Search over share of As replaced by Se for the wanted distance to the site's neighbours of AlGa2InAs4 (Pm)

We want the share of As replaced by Se at which the distance to the site's neighbours of AlGa2InAs4 (Pm) comes to 2.6274 Å, give or take 0.0030 Å, and we are finding it with PET-MAD-S 1.6 in UPET 0.3.1. We can carry out the calculations at 0, 6.25, 12.5 and 25 %, and at no other settings.

At 0 %, the starting point, the result is 2.5088 Å. A value that is too low from the very end of the range narrows things down to one side. Our next run therefore used 6.25 %, and it returned 2.6118 Å.

The value moved toward the target but fell short, so the next run is further along, at 25 %, giving 2.6339 Å. With the target somewhere between the runs at 6.25 % and 25 %, we picked 12.5 %, which lies between them. It comes out at 2.6199 Å. We have run out of settings to try. 12.5 % and 25 % sit next to each other and their results straddle 2.6274 Å, but neither is close enough. The better of the two is 25 %, giving 2.6339 Å. A linear estimate places the target near 19.2 %.